The task is to find the thickness of a film with (11-20) faces at which Al4Sb3As (R3m) has an ionisation energy of 4.829 eV, within 0.020 eV. The calculations use PBEsol in SIESTA 5.4.2. All calculations start from structures relaxed with r2SCAN. Results can be obtained at 4.3, 6.4, 8.5 and 10.7 Å only.

The search begins at 6.4 Å, which gives 4.943 eV.
The result lies above the target. The direction is not yet known from a single run. A second run at 8.5 Å gives 4.871 eV.
The last step went the right way, but not far enough. The next run goes further, to 10.7 Å. It gives 4.820 eV.
The result is close enough to the target. No further runs are needed.